We search 15 lead-doped crystals for one with a substitution energy of 7.642 eV to within 0.300 eV, running PBE calculations in the unnamed plane-wave code one candidate at a time.

Earlier calculations give the distance to the site's neighbours of each candidate, listed below.

<table>
<tr><th>candidate</th><th>crystal structure</th><th>defect</th><th>mean distance to neighbours (Å)</th></tr>
<tr><td>GaInCdSe4</td><td>I-4</td><td>Pb-doped, cell of 35 atoms</td><td>2.82</td></tr>
<tr><td>AlGaO3</td><td>R3c</td><td>Pb-doped, cell of 40 atoms</td><td>2.27</td></tr>
<tr><td>La5Sb3</td><td>P6_3/mcm</td><td>Pb-doped, cell of 32 atoms</td><td>3.54</td></tr>
<tr><td>GaInN2</td><td>R3m</td><td>Pb-doped, cell of 28 atoms</td><td>2.30</td></tr>
<tr><td>In5As3P2</td><td>Imm2</td><td>Pb-doped, cell of 30 atoms</td><td>2.78</td></tr>
<tr><td>Y3In2N5</td><td>R-3m</td><td>Pb-doped, cell of 30 atoms</td><td>2.52</td></tr>
<tr><td>TaWMoN3</td><td>R3</td><td>Pb-doped, +0.75% biaxial strain in the (0001) plane, cell of 24 atoms</td><td>2.46</td></tr>
<tr><td>AlGaB4N6</td><td>Cm</td><td>Pb-doped, cell of 72 atoms</td><td>2.11</td></tr>
<tr><td>Tl6BiSb5</td><td>P-4m2</td><td>Pb-doped, cell of 24 atoms</td><td>3.00</td></tr>
<tr><td>InAlN2</td><td>I-42d</td><td>Pb-doped, cell of 32 atoms</td><td>2.30</td></tr>
<tr><td>Ta6In5</td><td>P6_3/mmc</td><td>Pb-doped, cell of 44 atoms</td><td>3.02</td></tr>
<tr><td>NaSrIn3P4</td><td>P-43m</td><td>Pb-doped, cell of 36 atoms</td><td>2.68</td></tr>
<tr><td>ScInO3</td><td>R3c</td><td>Pb-doped, cell of 40 atoms</td><td>2.37</td></tr>
<tr><td>Al4In4Sb3AsP4</td><td>R3m</td><td>Pb-doped, cell of 32 atoms</td><td>2.79</td></tr>
<tr><td>Sc3GaO6</td><td>R-3</td><td>Pb-doped, cell of 40 atoms</td><td>2.32</td></tr>
</table>

For lead-doped crystals, earlier results suggest a simple guide: a larger distance to the site's neighbours usually comes with a lower substitution energy.

We start with Pb-doped In5As3P2, whose substitution energy comes out as 1.149 eV.

That is too low, so the next candidate should have a smaller distance to the site's neighbours: Pb-doped AlGaB4N6, with 2.11 Å. It gives 9.943 eV.

That is too high, so the next candidate should have a larger distance to the site's neighbours: Pb-doped TaWMoN3, with 2.46 Å. It gives 3.563 eV.

Linear estimate from the last two results: a distance to the site's neighbours of about 2.24 Å. The nearest remaining candidate is Pb-doped AlGaO3, with 2.27 Å, and it gives 7.907 eV.

With this result within the tolerance, we have found our crystal after four runs in total.